Tuning the density of HfGeO4 (I4_1/a) by biaxial strain in the (001) plane

We seek the biaxial strain in the (001) plane that brings the density of HfGeO4 (I4_1/a) to 8.490 g/cm³. The tolerance is 0.030 g/cm³. Calculations use PET-OMAD-S+D3(BJ) in UPET 0.3.1. Calculations are available only at -3, -1.5, 0, +1.5 and +3 %.

Run one uses 0 % and gives 8.648 g/cm³.

Because stretching a crystal usually lowers its density, a result that is too high points to +1.5 %. That setting gives 8.494 g/cm³.

This value is close enough to 8.490 g/cm³. The search is complete after two runs.